For AgGaS2 (I-42d), we want to find the biaxial strain in the (100) plane at which the volume per atom comes to 21.35 Å³, within 0.02 Å³. We answer this with calculations using PBEsol in VASP. Only the following settings are open to us for calculations: 0, +1.2, +2.4 and +3.6 %. Any answer must come from one of these.

Our first calculation is at +2.4 %, and the result is 21.22 Å³.

At this point the result is too low. Here a basic fact helps us: stretching a crystal usually gives it more volume. Following it, we choose +3.6 % for the next run and obtain 21.35 Å³.

Because this is within the tolerance, the search is finished after two runs.